Which strain along [100] under uniaxial stress brings the transverse strain of GeO2 (rutile) to 0.389 %, give or take 0.070 %? The calculations below, done with LDA in CP2K, settle it. The available runs are at -2, -1, +1 and +2 %, and computing at any other setting was not possible.

Starting at +2 %, the result is -0.665 %.

Here the physics helps: a crystal that is stretched in one direction usually shrinks across it. With the current value too low, the search moves to -1 %, giving 0.344 %. Close enough: the result is within tolerance, and two runs were needed in total.